The question is at which pressure the Fermi velocity of TiH (P4_2/mmc) reaches 2.562 ×10⁵ m/s, within 0.009 ×10⁵ m/s. I answered it with RPBE calculations in SIESTA 5.4.2. The structures themselves come from an earlier relaxation with LDA, not with the method used here. We can only run at 0, 2.5, 5, 7.5 and 10 GPa, which means the closest match among those is the best we can report.

The first setting tried is 10 GPa, which gives 2.738 ×10⁵ m/s. That first value was too high, and because it came from the setting at the edge of the range, there's just one direction left to try. 7.5 GPa came next and gave 2.696 ×10⁵ m/s. A straight line through the last two runs hits the target at about -0.5 GPa. The nearest setting available is 0 GPa, which gives 2.565 ×10⁵ m/s. This one is inside the tolerance, which ends the search.